A change in volume per atom of -1.0 %, within 0.1 %, was sought among 11 point defects in crystals that contain sulfur by calculating one candidate at a time with rev-vdW-DF2 in VASP 6.6.1. Earlier calculations have provided the distance to the site's neighbours for each candidate. These values are given below.

```
candidate  crystal structure                                                              defect  mean distance to neighbours (Å)
MoSeS                  P-6m2  As-doped, +2% biaxial strain in the (0001) plane, cell of 24 atoms                            2.526
PtSnS4                  P3m1                                          Cr-doped, cell of 24 atoms                            2.408
ZnPbS2                   R3m                                           F-doped, cell of 28 atoms                            2.267
NbMoSe2S2              P-6m2                                           W-doped, cell of 24 atoms                            2.542
Ga2SeS                   R3m                                           P-doped, cell of 28 atoms                            2.353
Ga8Se5S3                P3m1                                                            4.17% Si                            2.394
Ta2CuS4                 P3m1                                           N-doped, cell of 28 atoms                            1.931
WMoSeS3                 P3m1                                          Nb-doped, cell of 24 atoms                            2.454
WMo3S8                  Pmm2                                          Sb-doped, cell of 24 atoms                            2.783
Mo2TeSe2S               P3m1                                           I-doped, cell of 24 atoms                            2.760
ZrSnSe2S2               P3m1                                          Sb-doped, cell of 24 atoms                            2.945
```

Among point defects in crystals that contain sulfur, a larger distance to the site's neighbours has been found in earlier results to go mostly with a larger change in volume per atom, and the choice of candidates was guided accordingly.

For W-doped NbMoSe2S2, the first candidate, the calculation gave 0.1 %.

A crystal with a smaller distance to the site's neighbours was needed after this high value, and F-doped ZnPbS2, at 2.267 Å, was calculated, giving -1.3 %.

A straight line through the last two results places the target at a distance to the site's neighbours of about 2.326 Å. Of the remaining candidates, P-doped Ga2SeS comes nearest (2.353 Å), and it gave -1.0 %.

This crystal was therefore identified as the one sought, after three runs.